This entry records the search for a crystal, among 9 crystals that contain germanium, with a formation energy of -1.4567 eV/atom, within 0.0800 eV/atom. The formation energy is calculated with r2SCAN in VASP, one candidate at a time. The values of the mean atomic mass, known beforehand for all candidates, are given in the table below.

```
candidate     structure  mean atomic mass (u)
Ti3WSi2Ge2         Pmmm                  66.1
MgAg2GeSe4         Aem2                  78.6
GeSnO3             Amm2                  47.9
HfGeO3              R3m                  59.8
ZnCu2GeSe2S2         C2                  60.9
GeO2           P4_12_12                  34.9
TiCu4GeSe3S3         Cm                  59.0
Si4Ge3Sn2C3        P3m1                  50.3
HfTiGe2O6         Fm-3m                  46.8
```

Earlier results for crystals that contain germanium show that those with a higher mean atomic mass mostly have a higher formation energy. This trend guides the choice of the next candidate.

Si4Ge3Sn2C3 is taken as the starting candidate, and its formation energy is found to be 0.4123 eV/atom. With the value too high, GeO2 is chosen next for its lower mean atomic mass of 34.9 u. The calculation returns -1.7701 eV/atom. With the value too low, HfTiGe2O6 is chosen next for its higher mean atomic mass of 46.8 u. The calculation returns -2.2355 eV/atom. With HfTiGe2O6, the value departs from the target rather than approaching it, so the mean atomic mass cannot be the sole guide. The search is continued. With the value too low, GeSnO3 is chosen next for its higher mean atomic mass of 47.9 u. The calculation returns -1.4072 eV/atom. This lies within the tolerance around the target of -1.4567 eV/atom, so this crystal is the one sought. The search required four runs.